Tuning the density of GaIn5As6 (Cm) through the share of As replaced by Sb

At which share of As replaced by Sb does GaIn5As6 (Cm) reach a density of 5.601 g/cm³, within 0.008 g/cm³? This is answered with PBEsol calculations in VASP 6.6.1. Only the settings 0, 16.7, 50, 83.3 and 100 % are available for calculation.

Run 1 is at 100 % and gives 5.658 g/cm³.

At the starting setting, which lies at one end of the range, the value came out too high. All remaining candidates lie on one side of this setting. Of these, 50 % was run next. Its result is 5.625 g/cm³.

From a straight line through the last two results, the target lies at about 14 %. The next run is at 16.7 % and gives 5.583 g/cm³.

The settings 16.7 % and 50 % are neighbours among those available. The target of 5.601 g/cm³ lies between their results. Neither result is within the tolerance. The closer one comes from 16.7 %, with 5.583 g/cm³. A straight line between the two results reaches the target at about 31 %.

Every run described above appears in the table below, listed in the order it was made.

| share replaced (%) | density (g/cm³) |
|---|---|
| 100 | 5.658 |
| 50 | 5.625 |
| 16.7 | 5.583 |